The aim is to find the pressure at which SrCaZr2O6 (P4/mmm) has a density of 4.969 g/cm³ to within 0.020 g/cm³, using rigid-ion Morse in LAMMPS 22 Jul 2025. The settings open to us are limited to 0, 5, 10, 15 and 20 GPa.

The run at 0 GPa comes out at 4.748 g/cm³. The current value is too low. As pressure raises the density, 5 GPa is the sensible next step, and it gives 4.870 g/cm³.

From the last two runs, a linear estimate gives roughly 9.1 GPa. The run at 10 GPa, the closest available, yields 4.981 g/cm³. This is close enough to 4.969 g/cm³, and the search ends after three runs.